Using r2SCAN+SOC in the unnamed code, we calculate the minimum direct gap of 10 crystals of three elements one at a time until one comes to 1.12 eV, within 0.07 eV. Before these calculations, the structures were relaxed with a different method, PBEsol. Each candidate comes with a known mean atomic mass, as listed below.

| candidate | structure | mean atomic mass (u) |
|---|---|---|
| ZnCdSe2 | P3m1 | 83.93 |
| Y3InN4 | C2/m | 54.70 |
| ZnCdSe2 | R3m | 83.93 |
| Li7BiO6 | R3 | 25.25 |
| Ga3InN4 | C2/m | 47.50 |
| Sc3InN4 | C2/m | 38.21 |
| Ga3In2N5 | R3m | 50.88 |
| Ce3ZrO8 | C2/c | 53.30 |
| Zr2Pb3Se7 | I4/mmm | 113.07 |
| ZnCdTe2 | R3m | 108.25 |

Previous results for crystals of three elements point to a simple trend, in which those with a higher mean atomic mass mostly have a smaller minimum direct gap. The choice of candidates follows this trend. Our first choice is Li7BiO6. Its minimum direct gap is 2.81 eV. The result is above the target, so we pick a crystal with a higher mean atomic mass. ZnCdSe2 (P3m1), at 83.93 u, gives 1.18 eV. The value agrees with the target within the tolerance, and the search is complete after two runs.